**Dependence of the volume per atom of AuPd2 (Cmcm) on pressure**

At which pressure does the volume per atom of AuPd2 (Cmcm) come to 15.19 Å³, within 0.03 Å³? The question is addressed by calculations with PBEsol, carried out in VASP 6.6.1. Runs can be carried out at 0, 2, 4 and 8 GPa, and at no other settings.

A first calculation is made at 8 GPa and gives 14.76 Å³. Given that pressure lowers the volume per atom, and that the present value is too low, the setting 4 GPa follows. Its result is 15.02 Å³. Drawing a straight line through the two most recent results puts the target near 1.4 GPa. The closest setting that can be used, 2 GPa, yields 15.17 Å³. That value is acceptable, and the search is complete.